For Zr3AlMo2N6 (P3m1), the strain along [0001] under uniaxial stress giving a transverse strain of -0.781 % within 0.080 % is located with PBEsol calculations in the unnamed plane-wave code. The accessible settings are limited to -3, -1.5, +1.5 and +3 %.

At -3 %, the first run yields 0.915 %.
As a crystal that is stretched in one direction usually shrinks across it and the result so far is too high, the search moves to +1.5 %, giving -0.390 %.
From a straight line through the last two results, the target lies at about +2.8 %. We run at +3 %, the nearest setting available, and obtain -0.729 %.
This meets the target within tolerance, which ends the search.